Calculations with LDA in VASP 6.6.1 are made one candidate at a time to find which of 10 crystals that contain calcium has a minimum direct gap of 3.07 eV, within 0.05 eV. Values of formation energy for all candidates are available from previous calculations:

\begin{tabular}{lr}
\hline
candidate & formation energy (eV/atom) \\
\hline
BaCaHfTiO6 (I-4) & -3.633 \\
CaSnO3 (cubic perovskite) & -2.469 \\
CaTiN2 (I-42d) & -1.657 \\
CaZnO2 (P-4m2) & -2.393 \\
BaCaHf2O6 (P4/mmm) & -3.718 \\
BaCaH4 (P-6m2) & -0.572 \\
NaCaHfNbO6 (F-43m) & -3.259 \\
CaSn2O5 (Cmcm) & -2.350 \\
SrCaTe2 (R-3m) & -1.736 \\
CaZr2PbO6 (Pmm2) & -3.209 \\
\hline
\end{tabular}

Among crystals that contain calcium, those with a higher formation energy have mostly had a smaller minimum direct gap in earlier results, and the search uses this as a guide.

First, CaZr2PbO6 is calculated. Its minimum direct gap is 3.27 eV.

This is above the target, so the next candidate has a higher formation energy: CaSnO3, with a formation energy of -2.469 eV/atom. It gives 3.08 eV.

The result agrees with the target of 3.07 eV within the tolerance. The search ends with this crystal.